Tuning the band gap of HfWO5 (I4mm) by varying the pressure

The task is to find the pressure at which HfWO5 (I4mm) has a band gap of 1.610 eV, within 0.010 eV. For this, calculations are made with PBEsol in CP2K. Before these calculations, the crystal structures had been relaxed with r2SCAN. Calculations can be run only at the following settings: 0, 4, 8 and 12 GPa.

The search is started at 0 GPa, where 1.548 eV is obtained.

The search was started at an extreme setting, and the result came out too low. Only one direction is left open. With 4 GPa, the next run yields 1.616 eV. This is within the tolerance, so the search is complete.